Screening the band gap of films with (010) faces that contain nitrogen

The candidates are 13 films with (010) faces that contain nitrogen, and the target is a band gap of 1.821 eV, within 0.070 eV. Calculations with PBEsol in VASP 6.6.1 treat them one at a time.

For each candidate, the mean nearest-neighbour distance is known from earlier calculations and appears in the following table.

| candidate | crystal structure | film | mean nearest-neighbour distance (Å) |
|---|---|---|---|
| Ta2NbN3(010) | Amm2 | 5.9 Å | 2.10 |
| Sr2ZrHfN4(010) | C2/m | 8.3 Å | 2.24 |
| ScAlN2(010) | Cm | 5.1 Å | 1.90 |
| GaIn3N4(010) | Cm | 5.2 Å | 2.00 |
| Sc3AlN4(010) | P2_1/m | 7.7 Å | 2.04 |
| AlB3PN3(010) | Cm | 4.2 Å | 1.56 |
| AlGaIn4N6(010) | Cm | 10.2 Å | 1.98 |
| HfTi3N2(010) | Amm2 | 10.4 Å | 2.06 |
| Al2AsN(010) | Cm | 5.4 Å | 1.98 |
| CaMgC2N4(010) | C2/m | 8.6 Å | 1.49 |
| Sc2AlIn2N5(010) | Imm2 | 4.5 Å | 2.16 |
| InAlN2(010) | Pmc2_1 | 5.8 Å | 1.92 |
| NbNO(010) | P2_1/c | 10.0 Å | 1.97 |

The choice is guided by earlier results for films with (010) faces that contain nitrogen: in these, a larger mean nearest-neighbour distance mostly comes with a smaller band gap.

1. The first candidate is Sr2ZrHfN4(010), with a band gap of 0.375 eV.
2. The next candidate, ScAlN2(010), has a smaller mean nearest-neighbour distance of 1.90 Å, chosen because the last result was too low. Its result is 1.804 eV.

This crystal is the one sought, which ends the search after two runs.